**Matching a required maximum zone-centre phonon frequency without LO shift among crystals that contain chlorine**

A maximum zone-centre phonon frequency without LO shift of 106.13 cm⁻¹, within 6.00 cm⁻¹, is the target for a search among 12 crystals that contain chlorine. The calculations use CHGNet 0.3.0 in the chgnet package, one candidate after another.

The mean nearest-neighbour distance of each candidate is known from earlier calculations and is listed below.

```
candidate             structure  mean nearest-neighbour distance (Å)
NaCl                  rock salt                               2.8481
PbClF                    P4/nmm                               2.7651
Ba2Fe2Se2Cl2O            I4/mmm                               2.7203
KCl                   rock salt                               3.1894
CsPbCl3        cubic perovskite                               3.1092
LiCl                  rock salt                               2.5728
Cd2AsCl                    P3m1                               2.6313
CsK3Cl4                   Pm-3m                               3.2827
TiCl2                  fluorite                               2.6807
K3BrCl2                   P-3m1                               3.3286
CsGeCl3        cubic perovskite                               2.8989
LiCl                   wurtzite                               2.4102
```

The search is guided by a trend seen in earlier results for crystals that contain chlorine: where the mean nearest-neighbour distance is larger, the maximum zone-centre phonon frequency without LO shift is mostly lower.

The first candidate is KCl, with a maximum zone-centre phonon frequency without LO shift of 118.98 cm⁻¹.

To lower the result, a crystal with a larger mean nearest-neighbour distance is taken: CsK3Cl4 (3.2827 Å). Its result is 163.41 cm⁻¹.

Against the rule of thumb, CsK3Cl4 moved the result away from the target. The mean nearest-neighbour distance alone does not decide the outcome. To lower the result, a crystal with a larger mean nearest-neighbour distance is taken: K3BrCl2 (3.3286 Å). Its result is 108.28 cm⁻¹.

At 108.28 cm⁻¹, K3BrCl2 reaches the target of 106.13 cm⁻¹, after three runs.